Finding a crystal with a wanted minimum direct gap among crystals that contain gallium

Using PBE in GPAW 26.7.0, we calculate the minimum direct gap of 12 crystals that contain gallium one at a time until we find one at 1.460 eV, within 0.060 eV. We did not relax the structures with the same method. They had been relaxed with PBEsol before these calculations. To guide the choice, the table gives the mean atomic mass of every candidate, which we already have.

| candidate | mean atomic mass (u) |
|---|---|
| Y3ScGa2N6 (Cm) | 45 |
| AlGaAsP (Pm) | 51 |
| GaSb (zinc blende) | 96 |
| Al3Ga3InAs7 (Cm) | 66 |
| AlGa2In3N6 (Amm2) | 50 |
| AlGa2BN4 (Cm) | 29 |
| Al2GaSb3 (Cc) | 81 |
| AlGa4InP6 (R3) | 51 |
| Al2GaAs3 (Imm2) | 58 |
| YGaN2 (P-4m2) | 47 |
| Ga6SbAs2P3 (Cm) | 65 |
| KGaTeS (R3m) | 67 |

Earlier results for crystals that contain gallium show that those with a higher mean atomic mass mostly have a smaller minimum direct gap. We use this to guide the choice of candidates. Our first calculation was for Al3Ga3InAs7. Its minimum direct gap is 0.882 eV. The result is below the target, which points to a crystal with a lower mean atomic mass. Next is AlGaAsP (51 u), giving 1.440 eV. This is within the tolerance, so this crystal is the one sought.